Choosing a crystal with a set band gap from a group of crystals that contain tin

Among 9 crystals that contain tin, the aim was to find one with a band gap of 1.177 eV, within 0.050 eV. Each candidate was calculated separately with PBE in FLEUR MaX-R8.1. The atomic positions and cell shapes came from an earlier relaxation with PBEsol.

The following table lists the candidates with their mean atomic mass, which did not need to be calculated.

| candidate | structure | mean atomic mass (u) |
|---|---|---|
| Si2Sn | P-3m1 | 58.3 |
| Ni2HgSn | P-3m1 | 109.2 |
| SiSn3O8 | Cmmm | 42.7 |
| Sn4SeS3 | Pm-3m | 81.2 |
| BaSnPCl | R3m | 80.6 |
| CaSnS2 | R-3m | 55.7 |
| CdSnS2 | R-3m | 73.8 |
| SiGe2SnO8 | P2 | 35.0 |
| CuSn2 | fluorite | 100.3 |

Among crystals that contain tin, a higher mean atomic mass had mostly come with a smaller band gap in earlier results, so this trend was followed when picking candidates.

For the first candidate, SiSn3O8, the band gap was 1.303 eV. Because the result was too high, the search turned to a higher mean atomic mass. Si2Sn, with a mean atomic mass of 58.3 u, gave 0.000 eV. Because the result was too low, the search turned to a lower mean atomic mass. CaSnS2, with a mean atomic mass of 55.7 u, gave 1.220 eV. This was the crystal that was being looked for, so the search ended.